Calculations with HSE06 in VASP 6.6.1 are used to identify which of 9 crystals that contain indium has a minimum direct gap of 1.86 eV, to within 0.10 eV. They are done one candidate at a time. Structural relaxation was carried out beforehand, with LDA.

For all candidates, the mean atomic mass is known in advance:

| candidate | structure | mean atomic mass (u) |
|---|---|---|
| ScInN2 | Cm | 46.95 |
| In6Sb2As3P | Pmm2 | 99.02 |
| Li5InTeN2 | P4/mmm | 33.90 |
| AlIn3N4 | Cm | 53.43 |
| In2CS | P3m1 | 68.43 |
| YInN2 | P3m1 | 57.94 |
| ScInCu2O4 | P-3m1 | 43.86 |
| LuInN2 | P3m1 | 79.45 |
| YScInN3 | P3m1 | 48.45 |

Among crystals that contain indium, a higher mean atomic mass has mostly been found together with a smaller minimum direct gap in earlier results. The search makes use of this.

We begin with In6Sb2As3P, which gives 0.51 eV.

The value is below the target, which points to a lower mean atomic mass. Accordingly, In2CS (mean atomic mass 68.43 u) is calculated and gives 0.56 eV.

Since the value lies below the target, ScInCu2O4 follows, with its lower mean atomic mass of 43.86 u. It yields 3.25 eV.

A linear estimate from the last two results suggests a mean atomic mass of about 56.56 u. The closest remaining candidate is YInN2, at 57.94 u, which yields 1.83 eV.

With this value the target of 1.86 eV is met within the tolerance, and this crystal is taken as the one sought.